## Searching sheets that contain sulfur for a target ionisation energy

We look for an ionisation energy of 6.504 eV, within 0.030 eV, among 8 sheets that contain sulfur. Each candidate is calculated in turn with MS2 in GPAW. All structures used here come from an earlier relaxation with PBE+D3(BJ). Earlier calculations give the following values of band gap for the candidates.

| candidate | form | band gap (eV) |
|---|---|---|
| GaS | single layer | 2.74 |
| GaInSeS | 3 layers | 1.28 |
| Al2SeS | single layer | 2.41 |
| HfSeS | 4 layers | 0.62 |
| WMoS4 | single layer | 1.81 |
| SnS2 | parallel, S over a deeper S | 1.92 |
| InS | parallel, S over In | 1.71 |
| WS2 | 2 layers | 1.46 |

Earlier results for sheets that contain sulfur show that those with a larger band gap mostly have a higher ionisation energy. This guides the choice of the next candidate.

The first candidate is Al2SeS, with an ionisation energy of 6.361 eV.

That is below the target, so the next candidate has a larger band gap: GaS, at 2.74 eV. It gives 6.506 eV.

This crystal is the one that was looked for, so the search stops here.